## Searching crystals that contain platinum for a target band gap

We look for a crystal with a band gap of 4.13 eV, give or take 0.08 eV, among 8 crystals that contain platinum. The band gap is computed for one candidate after another, with PBE0@PBE in GPAW. We took structures that had already been relaxed with PBEsol.

For every candidate, the mean atomic mass is known in advance. Here they are:

```
candidate	structure	mean atomic mass (u)
Na2PtCl6	Fm-3m	50
Cs2PtCl6	Fm-3m	75
CdPtF6	R-3m	53
Rb2PtCl6	Fm-3m	64
CdPtF6	R-3	53
K2PtCl6	Fm-3m	54
Cs2PtBr6	Fm-3m	104
Ta2Pt3Se8	Pbam	121
```

Earlier results for crystals that contain platinum show that those with a higher mean atomic mass mostly have a smaller band gap, which helps choose where to look next. We start with CdPtF6 (R-3m), which gives a band gap of 5.40 eV. The result is too high, so the next mean atomic mass should be higher. Cs2PtCl6 has 75 u. It gives 4.16 eV. That matches the target of 4.13 eV, and the search ends after two runs.